Let's find the strain along [001] under uniaxial stress at which the density of Bi4AsIO4 (C2/m) hits 8.94 g/cm³, within 0.01 g/cm³. We use SevenNet 0.13.0 with SevenNet-0 for each run. The list of possible settings is short: -1.5, -0.75, 0, +0.75 and +1.5 %. Nothing outside that list can be run.

We begin at +1.5 %, which gives 8.81 g/cm³. The result is too low. It helps to recall that stretching a crystal usually lowers its density. Following that, we try +0.75 %, which gives 8.85 g/cm³. If we draw a straight line through the last two points, it hits the target near -0.94 %. So we run at -0.75 %, the closest available setting, and get 8.94 g/cm³. That falls within the tolerance, so we are done.